Among 12 films with (10-10) faces, we seek one whose electron affinity is 1.76 eV, to within 0.08 eV. Runs in GPAW with HSE06@PBE give the electron affinity candidate by candidate. The crystal structures come from an earlier relaxation with PBEsol. Earlier calculations supply the band gaps listed here for all candidates.

| candidate | crystal structure | film | band gap (eV) |
|---|---|---|---|
| PbSnS2(10-10) | R-3m | 4.8 Å | 1.43 |
| Ga3As2N(10-10) | – | 10 Å, N at the surface | 0.48 |
| GaP(10-10) | wurtzite | 13.3 Å | 2.01 |
| Cd3TeSe2(10-10) | – | 11 Å, Te at the surface | 1.46 |
| AlN(10-10) | wurtzite | 13.5 Å | 3.97 |
| Ga5InAs6(10-10) | P31m | 6.1 Å | 1.51 |
| HgTe(10-10) | P3_121 | 14.3 Å | 0.82 |
| CdHgS2(10-10) | P6_3mc | 7.2 Å | 1.68 |
| ZrSiC2(10-10) | P6_3mc | 8.6 Å | 0.78 |
| LuF3(10-10) | P-3m1 | 6.7 Å | 9.54 |
| Pb6SeS5(10-10) | P-3m1 | 7.3 Å | 1.50 |
| Zn2TeS(10-10) | – | 7 Å, S at the surface | 2.75 |

Among films with (10-10) faces, earlier results show that a larger band gap mostly goes with a smaller electron affinity. This guides the choice.

1. The search begins with GaP(10-10), whose electron affinity is 3.61 eV.
2. Since the value is too high, we choose LuF3(10-10), whose band gap is larger at 9.54 eV. Its result is 1.74 eV.

This crystal meets the target of 1.76 eV. The search ends after two runs.